## Finding the biaxial strain in the (100) plane that gives Hf2VWO8 (Cmmm) a chosen volume per atom

We want the biaxial strain in the (100) plane that brings the volume per atom of Hf2VWO8 (Cmmm) to 12.33 Å³, to within 0.02 Å³. Calculations with CHGNet 0.3.0 in the chgnet package are used to find it. Runs are limited to -1, 0, +1 and +2 %, and no other setting can be chosen.

Our first setting is +2 %. The result is 12.43 Å³. So far the result is too high, and stretching a crystal usually gives it more volume. The search therefore moves to +1 %, on the side that corrects this, and obtains 12.33 Å³. That is close enough to 12.33 Å³ to fall within the tolerance, and the search stops after two runs.